### Electron affinity among films with (11-20) faces

In this part we want to find which of 12 films with (11-20) faces has an electron affinity of 3.41 eV, within 0.06 eV. The electron affinity is calculated for one candidate at a time with PW91 in GPAW 26.7.0. All crystal structures come from an earlier relaxation with r2SCAN.

Here are the band gaps of all the candidates, as found in earlier calculations.

```
candidate	crystal structure	film	band gap (eV)
MgSe(11-20)	–	8 Å, Se at the surface	2.87
B3SbAs2(11-20)	P3m1	7.0 Å	0.38
KCrS2(11-20)	R-3m	7.2 Å	0.19
ZnSiN2(11-20)	P3m1	9.1 Å	1.05
Mg2TeSe(11-20)	–	8 Å, Te at the surface	2.70
AlInSbP(11-20)	R3m	4.3 Å	1.74
GeSn2Te2Se(11-20)	P3m1	8.5 Å	0.79
HfSiC2(11-20)	P3m1	6.7 Å	1.15
InSb(11-20)	wurtzite	7.0 Å	0.77
MgO(11-20)	wurtzite	16.5 Å	3.27
Zn2BeSeS2(11-20)	P3m1	3.7 Å	3.24
Mg2SeS(11-20)	–	8 Å, S at the surface	3.04
```

Previous results for films with (11-20) faces suggest that the band gap and the electron affinity tend to move in opposite directions: a larger band gap mostly means a smaller electron affinity. We let this guide our choice.

For GeSn2Te2Se(11-20), our first candidate, we get an electron affinity of 4.01 eV. This is too high, so next we tried a crystal with a larger band gap: AlInSbP(11-20), whose band gap is 1.74 eV. It gives 3.48 eV. The value is above the target, so we picked Mg2TeSe(11-20), which has a larger band gap (2.70 eV). Its result is 3.45 eV. Since this is within the tolerance of the target, we can stop here.